The aim is to find which of 13 crystals that contain selenium has a minimum direct gap of 0.295 eV within 0.070 eV. Calculations with PBE in VASP treat the candidates one after the other. We list the known mean atomic mass of the candidates below.

| candidate | structure | mean atomic mass (u) |
|---|---|---|
| Na3AsSe3 | P2_13 | 54 |
| ZnPb3Se2S2 | I4/mmm | 114 |
| Zr3HfSe8 | Amm2 | 90 |
| ZrHfSe4 | P2_1/m | 98 |
| LiInSe2 | I-42d | 70 |
| Mg8Te3Se2S3 | Pm | 52 |
| Y2MgSe4 | spinel | 74 |
| Y4MgZnSe8 | F-43m | 77 |
| MgZnSnSe4 | C2/m | 75 |
| Sr2SeO | R-3m | 68 |
| AlGaSeO6 | P-42_1m | 30 |
| BeCd3SeS3 | P3m1 | 65 |
| Mg5Te3Se2 | R3m | 66 |

The choice of candidates follows a trend seen in earlier results for crystals that contain selenium. In these, a higher mean atomic mass usually comes with a smaller minimum direct gap.

The search begins with AlGaSeO6, which yields 0.526 eV. The result lies above the target, which points to Mg8Te3Se2S3 with its higher mean atomic mass of 52 u. It yields 1.720 eV. Contrary to the rule of thumb, Mg8Te3Se2S3 takes the value further from the target. The mean atomic mass evidently does not decide the outcome alone, and the search goes on. A higher mean atomic mass should lower the result, so we calculate ZrHfSe4, with 98 u, and find 0.742 eV. Since the result is too high, the next candidate has a higher mean atomic mass. ZnPb3Se2S2 (114 u) gives 0.290 eV. The search ends with ZnPb3Se2S2, whose value of 0.290 eV matches 0.295 eV within the tolerance.